The question here is at which biaxial strain in the (100) plane the density of ZnCdO2 (P4/mmm) comes to 7.62 g/cm³, to within 0.01 g/cm³. Calculations with LDA in SIESTA 5.4.2 are used to find it. Calculations can be run only at the settings 0, +1.2, +2.4 and +3.6 %.

A first run at 0 % gives a value of 7.81 g/cm³. The result is too high. Physics helps with the next choice here: stretching a crystal usually lowers its density. Following this, we move to +1.2 %, which gives 7.72 g/cm³. If we draw a straight line through the last two results, it meets the target near +2.5 %. We therefore run at +2.4 %, the closest available setting, and obtain 7.62 g/cm³. That lies close enough to the target of 7.62 g/cm³, and the search is complete after three runs.